**Finding the biaxial strain in the (001) plane that gives MnFeNiPt (Pmmm) a target maximum atomic spin moment**

We search for the biaxial strain in the (001) plane that brings the maximum atomic spin moment of MnFeNiPt (Pmmm) to 3.079 μB within 0.006 μB, using PBEsol in FLEUR. Runs are available at -0.75, 0, +0.75 and +1.5 % and at no other setting.

The search begins at 0 %, which gives 3.062 μB. Since the value falls short of the target and one run gives no direction, we add a run at -0.75 %. It returns 3.031 μB. From the last two runs, a linear estimate puts the target at about +0.41 %. The run at +0.75 %, the nearest available setting, returns 3.093 μB. Between 0 % and +0.75 %, two adjacent settings, the result passes through 3.079 μB. Neither setting comes within the tolerance, and the search ends here. +0.75 % lies closest with 3.093 μB. A straight line through both results meets the target at about +0.41 %.